To find the share of Al replaced by In that gives AlN (wurtzite) a lattice parameter a of 3.1011 Å (within 0.0200 Å), I ran VASP with PBEsol at several settings. Keep in mind that the settings are limited to 0, 25, 50, 75 and 100 %.

I started at 75 %. That gave 3.4203 Å. The value was too high. With one point I didn't know the direction, so I tried 25 %. That gave 3.2089 Å. The step helped but fell short. So I went further, to 0 %. That gave 3.1136 Å. This lies within the tolerance of the target. The search took three runs.